Finding the share of Pb replaced by Ge that gives PbSe (rock salt) the wanted Young's modulus

For PbSe (rock salt), we search for the share of Pb replaced by Ge that gives a Young's modulus of 83.1 GPa, within 2.0 GPa. Each run uses PBEsol in VASP. The workflow accepts only 0, 25, 50, 75 and 100 % as settings, so the answer has to come from this list.

The first run, at 100 %, gives 120.8 GPa. Our first run sits at an extreme setting, and its value comes out too high. Only settings on one side remain, so we try 50 % next, which gives 90.3 GPa.

Since the last step helps but is too small, we go on to 25 % and obtain 82.7 GPa. That is close enough to the target of 83.1 GPa, and the search ends. Between the runs, an interpolation puts exactly 83.1 GPa at about 26.3 %.